The task is to find the biaxial strain in the (001) plane at which Be2C (antifluorite) has a minimum optical phonon frequency of 619.22 cm⁻¹, to within 6.00 cm⁻¹. The calculations use PBEsol in VASP 6.6.1. Only -3, -1.5, 0, +1.5 and +3 % can be chosen as settings for a run.

The first run, at 0 %, gives 652.84 cm⁻¹. The value is above the target, but one run does not show the direction. So we try +3 %, which gives 576.60 cm⁻¹. A linear estimate from the last two runs puts the target near +1.3 %. We run at +1.5 %, the closest available setting, and get 615.32 cm⁻¹. This matches the target of 619.22 cm⁻¹ within the tolerance, so the search stops after three runs.